To find the biaxial strain in the (10-10) plane at which CoPtO2 (R-3m) attains a density of 11.107 g/cm³, within 0.030 g/cm³, we performed a series of PET-OMat-S calculations with UPET. Since runs are possible only at -1.5, 0, +1.5 and +3 %, the answer is restricted to these values.

At 0 %, the initial run gives 11.311 g/cm³. It is known that stretching a crystal usually lowers its density. As the current result was too high, this pointed to +1.5 % as the next setting, and the run there gave 11.098 g/cm³. This value lies within the tolerance, so the search was complete after two runs.